### Finding the biaxial strain in the (010) plane that gives Si3Ge2SnN8 (Pm) a desired mean nearest-neighbour distance

At which biaxial strain in the (010) plane does the mean nearest-neighbour distance of Si3Ge2SnN8 (Pm) come to 1.7781 Å, within 0.0020 Å? We settle this by calculations with PET-MAD-S 1.6 in UPET. Calculations are available only at the following settings: -2.4, -1.2, 0, +1.2 and +2.4 %.

At +1.2 %, the first run gives 1.7865 Å.

The value so far is too high. Since stretching a crystal usually moves its atoms apart, the next setting to try is 0 %, which gives 1.7773 Å.

The result lies within the tolerance of the target value, so no further runs are needed.